Finding the pressure that gives CsCrP2Se7 (C2) the wanted density

We look for the pressure at which CsCrP2Se7 (C2) has a density of 3.99 g/cm³, within 0.03 g/cm³, and run PBE calculations in GPAW 26.7.0 to find it. The workflow accepts only 0, 0.5, 1, 1.5 and 2 GPa as settings, so the answer has to come from this list.

We begin with 0 GPa, which gives 3.81 g/cm³. So far the result is too low. We know that pressure raises the density, so the next run uses 0.5 GPa and gives 3.99 g/cm³. The result falls within the tolerance, and we stop after two runs.